The search seeks, among 13 crystals that contain phosphorus, one with an estimated Vickers hardness of 3.9 GPa to within 0.1 GPa, calculating each candidate in turn with PET-OMAD-S in UPET 0.3.1. The table lists the formation energy of each candidate as obtained in earlier calculations.

```
candidate            formation energy (eV/atom)
Al3As2P (P3m1)                          -0.4710
Al2In3Sb3P2 (Imm2)                      -0.1507
In3SbAsP (Imm2)                         -0.1324
Al4GaIn3As2P6 (Cm)                      -0.3690
In5As2P3 (Cm)                           -0.1988
In2AsP (R3m)                            -0.1944
AlInSbP (Pmm2)                          -0.1822
Al2In2SbAs2P (Amm2)                     -0.2308
Al2Ga3InP6 (Cm)                         -0.4099
B3PN2 (I-4m2)                           -0.6302
In5Sb2P3 (I-4m2)                        -0.1138
Ga2AsP (I-42d)                          -0.3560
In8SbAs4P3 (R3m)                        -0.1657
```

Earlier results for crystals that contain phosphorus show that those with a higher formation energy mostly have a lower estimated Vickers hardness, which guides the choice of candidates.

Al2In2SbAs2P is taken first and gives 4.2 GPa. The value is too high. In2AsP is calculated next, because its formation energy of -0.1944 eV/atom is higher. The result is 4.2 GPa. To lower the result, AlInSbP, with a higher formation energy of -0.1822 eV/atom, is calculated next: 3.9 GPa. It is thus the crystal sought, found after three runs.